# Selecting from crystals that contain selenium by their volumes per atom

The task is to find, among 9 crystals that contain selenium, one whose volume per atom is 29.4 Å³ within 0.6 Å³. Candidates are calculated one by one with PBEsol, using VASP 6.6.1.

Already available for all candidates is the mean atomic mass, listed in the following table.

\begin{tabular}{lrr}
\hline
candidate & structure & mean atomic mass (u) \\
\hline
Zn3HgTe2Se2 & P3m1 & 101.23 \\
Zn4TeSe2S & Pmm2 & 72.39 \\
RbNbSe3 & Amm2 & 83.06 \\
BeHg3SeS3 & R3m & 98.24 \\
Ba3WSe6 & Fm-3m & 106.97 \\
Be3CdTe3Se & Pmm2 & 75.15 \\
In3AgSbAsSe2 & Pmm2 & 100.87 \\
Mn5CdSe & P4/mmm & 66.58 \\
FeSeS & P2\_12\_12 & 55.63 \\
\hline
\end{tabular}

Within crystals that contain selenium, earlier results show the volume per atom mostly rising as the mean atomic mass does, so that a higher mean atomic mass points to a larger volume per atom. This guides the selection. The search starts with RbNbSe3. Its volume per atom is 27.1 Å³. With the last value too low, In3AgSbAsSe2 is taken next, as its mean atomic mass (100.87 u) is higher. The calculation yields 29.4 Å³. The crystal sought is therefore this one, found within the tolerance of the target after two runs.